The task for NaFeSn2O6 (C2/c) is to find the biaxial strain in the (001) plane that brings its volume per atom to 13.708 Å³, within 0.020 Å³, using PBEsol calculations in VASP 6.6.1. Available settings for the runs: -1.6, -0.8, 0, +0.8 and +1.6 %, and no others.

Starting point 0 % yields 13.904 Å³. Current result is too high, and stretching a crystal usually gives it more volume. That points to -1.6 %, which comes out at 13.696 Å³. This meets the tolerance. Search finished. For the record, interpolating between the runs puts exactly 13.708 Å³ near -1.508 %.